### Screening of films that contain cadmium for ionisation energy

Among 11 films that contain cadmium, a crystal is sought whose ionisation energy equals 5.5 eV, within 0.1 eV. Each candidate is calculated in turn with PBEsol in VASP 6.6.1.

Each candidate's mean nearest-neighbour distance, from earlier calculations, appears in the table below.

```
candidate          crystal structure    film  mean nearest-neighbour distance (Å)
Cd2HgTe2Se(11-20)               P3m1   4.5 Å                               2.6609
MgZn3Cd2S6(10-10)               P31m  11.7 Å                               2.3348
Cd2SeS(11-20)                    R3m   4.2 Å                               2.4844
CdSe(110)                zinc blende  12.9 Å                               2.6002
ZnCdSe2(11-20)                  P3m1   4.1 Å                               2.4209
MgZn3CdSe5(11-20)                R3m   4.1 Å                               2.4026
CdSnTeSe(11-20)                  R3m   6.4 Å                               2.7234
Ga4CdAs4S(11-20)                 R3m   4.0 Å                               2.3719
Cs2MgCdBr6(10-10)              P-3m1  13.1 Å                               2.8764
Ga4CdSb4S(11-20)                 R3m   6.4 Å                               2.5570
V2Cd2O7(110)                    C2/m  16.3 Å                               1.8031
```

Previous results show a trend within films that contain cadmium: a larger mean nearest-neighbour distance mostly goes with a lower ionisation energy. The search uses this to choose.

The first candidate is Ga4CdSb4S(11-20), with a calculated ionisation energy of 4.8 eV. Since the result falls short of the target, the next candidate is Ga4CdAs4S(11-20), with a smaller mean nearest-neighbour distance of 2.3719 Å. Its result is 5.3 eV. The last two results, on a straight line, point to a mean nearest-neighbour distance near 2.2979 Å. Among the candidates not yet calculated, MgZn3Cd2S6(10-10) (2.3348 Å) lies nearest and gives 6.2 eV. The search ended without a match. Based on the results gathered and the rule that guided the search, the wanted crystal was expected to have a mean nearest-neighbour distance between 2.3348 Å and 2.3719 Å, yet none of the untried candidates fell within that range. The closest result was that of Ga4CdAs4S(11-20), at 5.3 eV.